## Finding a crystal with the wanted minimum direct gap among crystals that contain aluminium

Using PBE+D3(BJ) in CP2K 2026.2, I went through 8 crystals that contain aluminium one at a time to find one with a minimum direct gap of 0.766 eV, allowing 0.100 eV. The structures were not relaxed in these runs, as that had already been done with LDA. I already had the mean atomic mass for all candidates:

```
candidate         mean atomic mass (u)
Ga3AlAs4 (Cm)                     67.0
La2AlGaO6 (R-3)                   47.1
AlIn3As3P (R3m)                   78.4
Al3GaSbAs3 (Cm)                   62.1
AlGa2InO6 (R3)                    37.7
LaAlO3 (R-3c)                     42.8
Al4C3 (R-3m)                      20.6
Al2In2As3P (R3m)                  67.4
```

In earlier results for crystals that contain aluminium, the minimum direct gap was mostly smaller when the mean atomic mass was higher, which I used to pick the next candidate.

The search began with La2AlGaO6, for which I got 4.445 eV. The result was above the target, so the next candidate needed a higher mean atomic mass. I chose AlIn3As3P (78.4 u), which gave 0.429 eV. The result fell short, so the next pick was Al2In2As3P, which has a lower mean atomic mass (67.4 u). That gave 0.808 eV. With this crystal inside the tolerance, the search was complete after three runs.